# The share of Co replaced by Ir that gives TiCoSb (half-Heusler) a chosen mean nearest-neighbour distance

For TiCoSb (half-Heusler), the mean nearest-neighbour distance depends on share of Co replaced by Ir. The aim is a value of 2.5356 Å, within 0.0060 Å. The calculations are done with r2SCAN in VASP. The settings at which a calculation may be performed are restricted to 0, 25, 50, 75 and 100 %.

The search begins at 25 %. There the value is 2.5555 Å.

The value is above the target. The direction is not yet known. A second run at 75 % gives 2.5887 Å.

The value moved away from the target. The direction must change. A run at 0 % gives 2.5349 Å.

This result is within the tolerance. In total the search used three runs.